**The minimum direct gap of crystals that contain germanium and the search for a match**

We look among 12 crystals that contain germanium for a minimum direct gap of 0.96 eV, within 0.10 eV. The minimum direct gap is computed for a single candidate at a time, using LDA in GPAW. The atom positions and cell shapes come from an earlier relaxation with PBE. One property is known from the start: the mean atomic mass. The table lists it for every candidate.

```
candidate         mean atomic mass (u)
Zr2SiGeO8 (Cmmm)                  34.3
Ge2TeSe (R-3m)                    88.0
Ge4SN4O (Cm)                      39.5
SiGeSn2O8 (Cmmm)                  38.8
Si3GeO8 (P2/m)                    23.7
Ti3GeO8 (P2/m)                    28.7
Hf3GeO8 (P2/m)                    61.3
Si3GeO8 (P-4)                     23.7
GeSn3O8 (P2/m)                    46.4
Si5Ge6Sn (Pm)                     57.9
MgTi2GeO6 (R3)                    28.9
GePb2O6 (C2)                      64.8
```

A rule of thumb guides the next pick. In earlier results for crystals that contain germanium, those with a higher mean atomic mass mostly have a smaller minimum direct gap. The search begins with Ti3GeO8. The calculation gives 1.38 eV. The result is above the target. We turn to a crystal with a higher mean atomic mass: Zr2SiGeO8, at 34.3 u. Its result is 1.10 eV. A linear estimate puts the ideal mean atomic mass at about 37.1 u. Among those left, SiGeSn2O8 is nearest with 38.8 u. It gives 1.01 eV. That matches the target of 0.96 eV. The search ends here, after three runs.